The aim is to find the pressure at which the band gap of YScAlN3 (P2/c) reaches 0.64 eV, within 0.01 eV. Calculations with rSCAN in VASP answer this. The geometries used here come from an earlier relaxation with PBEsol. Only the settings 0, 5, 10 and 15 GPa are accessible in the calculations.

The initial setting is 0 GPa. It gives 0.77 eV.

The first run was made at an extreme setting. Its result was too high. This left only the settings on one side as candidates. The next choice was 5 GPa, which gave 0.70 eV.

A linear estimate puts the target at roughly 9.3 GPa. The nearest setting, 10 GPa, gives 0.64 eV.

This value is within the tolerance. The search ends after three runs.